**Screening point defects in crystals that contain oxygen for a chosen change in volume per atom**

Here is a search problem. Which of these 13 point defects in crystals that contain oxygen has a change in volume per atom of 3.433 % to within 0.300 %? We answer it with the unnamed code at the HSE06 level, one candidate after another.

The table below lists the distance to the site's neighbours of each candidate, known from earlier calculations.

```
candidate  crystal structure                      defect  mean distance to neighbours (Å)
Sr3MoO6               P2_1/c  Se-doped, cell of 40 atoms                            2.651
CaSnO3                   R-3   S-doped, cell of 40 atoms                            2.509
TiO2                  rutile  Mo-doped, cell of 48 atoms                            2.004
KNbO3                   P4mm   S-doped, cell of 40 atoms                            2.333
In2O3                   R-3c  Bi-doped, cell of 40 atoms                            2.327
TiBi2O5               Cmc2_1   P-doped, cell of 32 atoms                            2.379
Al2O3                   R-3c  Nb-doped, cell of 70 atoms                            2.090
In2Si2O7                C2/m  Mn-doped, cell of 33 atoms                            2.055
CaGe2O5                  P-1                       5% Se                            2.351
YVO4                  I4_1/a  Se-doped, cell of 24 atoms                            2.278
InAgSe2O8               C2/m   F-doped, cell of 48 atoms                            1.938
ZnSnO3                   R-3                    12.5% Ta                            2.002
GaAgO2                Pna2_1  Se-doped, cell of 32 atoms                            2.375
```

To choose the next candidate, we use a trend from earlier results for point defects in crystals that contain oxygen: where the distance to the site's neighbours is larger, the change in volume per atom is mostly larger too.

Starting with Se-doped YVO4, we get 6.720 %. Since the result exceeds the target, the next candidate has a smaller distance to the site's neighbours. This is ZnSnO3 with 12.5% Ta (2.002 Å), which gives 1.122 %. Drawing a straight line through the last two points, we expect the target near a distance to the site's neighbours of 2.116 Å. The closest candidate left is Nb-doped Al2O3, at 2.090 Å. Its result is 2.031 %. At this point the exercise has a clear outcome. Following the rule, the wanted crystal should have a distance to the site's neighbours from 2.090 Å to 2.278 Å, but no untried candidate lies in that interval. Of the crystals we did compute, Nb-doped Al2O3 came nearest, with 2.031 %. In all, the search took three runs.